# Reaching a chosen mean nearest-neighbour distance in Fe2PdPt (Cmmm) by adjusting the pressure

At which pressure does Fe2PdPt (Cmmm) attain a mean nearest-neighbour distance of 2.688 Å, within 0.004 Å? PET-OMat-S calculations in UPET address this. Within this study, simulations are restricted to 0, 2, 4, 6 and 8 GPa.

Initially, at 2 GPa, the value is 2.619 Å. At this stage the result is too low. It is known that pressure usually brings the atoms closer together. The search therefore moves to 0 GPa, which yields 2.687 Å. This value is within the tolerance, and the search stops here after two runs.